Finding the biaxial strain in its plane that gives WSeS (single layer) a set mean nearest-neighbour distance

The mean nearest-neighbour distance of WSeS (single layer) depends on the biaxial strain in its plane. We look for the setting that gives 2.4643 Å, within 0.0010 Å. Each run uses GFN1-xTB in tblite 0.8.0. We restrict the search to the settings we can compute, which are 0, +0.8, +1.6 and +3.2 %.

We start at 0 %. The result is 2.4561 Å. Here stretching a crystal usually moves its atoms apart. Our result is too low, so +1.6 % is the sensible next step. It yields 2.4675 Å. We draw a straight line through the last two results. It hits the target near +1.15 %. We run at +0.8 %, the closest setting, and get 2.4616 Å. The search ends without a match. Results for +0.8 % and +1.6 % bracket the target of 2.4643 Å, but both miss the tolerance. We report +0.8 % as the closest, at 2.4616 Å. Linear interpolation puts the target near +1.17 %.